**Mean nearest-neighbour distance of Cd2I3Cl (R-3m) versus biaxial strain in the (0001) plane: search for a target value**

Target: a mean nearest-neighbour distance of 2.8843 Å for Cd2I3Cl (R-3m), within 0.0010 Å. The biaxial strain in the (0001) plane is varied, and each run is calculated with PBE+D3(BJ) in VASP. Only the settings -0.8, 0, +0.8 and +1.6 % are accessible to the calculations.

The run at 0 % comes first and gives 2.8770 Å. Because stretching a crystal usually moves its atoms apart, a value that is too low points to the next setting, +1.6 %. It gives 2.8927 Å. By linear estimate from the last two runs, the target lies at about +0.74 %. The run at +0.8 %, the nearest setting available, gives 2.8847 Å. With the target of 2.8843 Å met within tolerance, no further run is needed. The search took three runs.

The runs, listed in the order in which they were made:

```
strain (%)  mean nearest-neighbour distance (Å)
0                                        2.8770
1.6                                      2.8927
0.8                                      2.8847
```